Finding the pressure at which CsKCr4As4 (C2/m) reaches a target density

The density of CsKCr4As4 (C2/m) is to be brought to 5.467 g/cm³, within 0.020 g/cm³. The required pressure is found by runs with PBE, done in VASP. Available settings: 0, 1, 2, 3 and 4 GPa. No other settings can be run.

The starting point is 3 GPa. There, 5.662 g/cm³ is found. 1 GPa is chosen next. The reason is that the current value is too high and pressure raises the density. The run at 1 GPa gives 5.478 g/cm³. The tolerance is met, so no further runs are needed.